This record follows a search for the share of Se replaced by S that brings the density of AlGaIn2Se6 (R3) to 5.5 g/cm³, within 0.1 g/cm³. All runs used PET-OMat-S in UPET. Results can be looked up for the settings 0, 33.3, 50, 83.3 and 100 %, but not for any intermediate setting.

The search begins with a run at 100 %. The result is 4.2 g/cm³. The first run was made at an extreme setting, and the result was below the target. Only one side of the range is left to try. With 83.3 % the value is 4.5 g/cm³. Drawing a straight line through the last two results, we expect the target at about 28 %. The run at 33.3 %, the nearest setting we can use, gives 5.1 g/cm³. The value moved toward the target, though not far enough. A run further on, at 0 %, gives 5.5 g/cm³. With this result the target of 5.5 g/cm³ is met, and the search ends.